# B3Sb2As (Imm2): setting density by biaxial strain in the (001) plane

At which biaxial strain in the (001) plane does B3Sb2As (Imm2) reach a density of 5.834 g/cm³, within 0.008 g/cm³? Runs with MACE-MPA-0 in MACE 0.3.16 answer this. Runs are possible only at -1.5, -0.75, 0, +0.75 and +1.5 %.

Starting at 0 %: 5.775 g/cm³.

Current result: too low. Because stretching a crystal usually lowers its density, -1.5 % is the setting to try next. The run gives 5.853 g/cm³.

The results at -1.5 % and 0 % lie on either side of the target. -0.75 % gives 5.813 g/cm³.

-1.5 % and -0.75 % are adjacent settings whose results enclose 5.834 g/cm³. Neither is within tolerance, so the search stops without a match. -1.5 % is nearer, at 5.853 g/cm³. By linear interpolation the target would be reached at about -1.14 %.